For TiNb4C2N3 (R-3m), the goal is a lattice parameter a of 3.075 Å within 0.001 Å, and PET-OMAD-S calculations in UPET are used to find the pressure that achieves it. Runs were possible at 0, 2.5, 5 and 7.5 GPa and at no other settings, which limits the question to these points.

Starting at 0 GPa, the calculation returns 3.102 Å. The value so far was too high. Because pressure usually shortens the lattice parameters, the next run used 5 GPa, which gave 3.084 Å. The straight line through the two latest points crosses the target at about 7.5 GPa, and the nearest available setting, 7.5 GPa, yields 3.075 Å. The result falls within the tolerance, which ends the search after three runs.